**Selecting among crystals of four elements by volume per atom**

Calculations with SCAN in GPAW are used to search 8 crystals of four elements for one with a volume per atom of 24.5 Å³, within 0.4 Å³. Only one candidate is calculated at a time.

Values of mean atomic mass, already available for all candidates, are listed here.

\begin{tabular}{lrr}
\hline
candidate & structure & mean atomic mass (u) \\
\hline
Si2Sn2SO7 & Cm & 36 \\
Li4Zn4As3P & P-43m & 45 \\
Zn4Te2SeS & P-42m & 78 \\
Si5Ge4SnC2 & Cm & 48 \\
AlGaIn2N4 & P3m1 & 48 \\
AlGa3SbAs3 & P3m1 & 73 \\
Zn2Be2SeS3 & P3m1 & 40 \\
Zn8TeSeS6 & Cm & 58 \\
\hline
\end{tabular}

For crystals of four elements, earlier results indicate that the volume per atom is mostly larger where the mean atomic mass is higher. This trend is used in choosing the next candidate.

1. Zn2Be2SeS3 is calculated first. The result is 17.7 Å³.
2. This is too low, so a crystal with a higher mean atomic mass is taken next: Zn8TeSeS6, whose mean atomic mass is 58 u. It gives 20.7 Å³.
3. As the result is too low, AlGa3SbAs3 is taken next, its mean atomic mass of 73 u being higher. The calculation gives 24.3 Å³.

This result is within the tolerance of the target, so the search among the crystals is complete.